Which of 11 crystals of space group R-3 has a transverse speed of sound of 2.4 km/s, within 0.1 km/s? We calculate the transverse speed of sound for one candidate at a time. Each run uses SevenNet-0 in SevenNet.

The table below lists the mean nearest-neighbour distance of each candidate from earlier calculations.

| candidate | mean nearest-neighbour distance (Å) |
|---|---|
| LuGaO3 | 2.0252 |
| Hf3Au4 | 2.7892 |
| La2AlGaO6 | 2.0355 |
| SnPb6Se7 | 3.0841 |
| Li16Sb2N8O | 2.0315 |
| La2AlRuO6 | 2.0366 |
| Li2TaPO6 | 1.8023 |
| Ir3RuO8 | 2.0131 |
| CsAuC2N2 | 1.6610 |
| Ca3MgTe8 | 2.8934 |
| ScAl3O6 | 1.9022 |

Earlier results for crystals of space group R-3 show a trend. Those with a larger mean nearest-neighbour distance mostly have a lower transverse speed of sound. We use this to choose the next candidate. Ca3MgTe8 is calculated first. Its transverse speed of sound is 0.9 km/s. Too low. We move to a smaller mean nearest-neighbour distance and choose La2AlRuO6 (2.0366 Å). The result is 2.4 km/s. The tolerance is met. We have found the crystal we were looking for.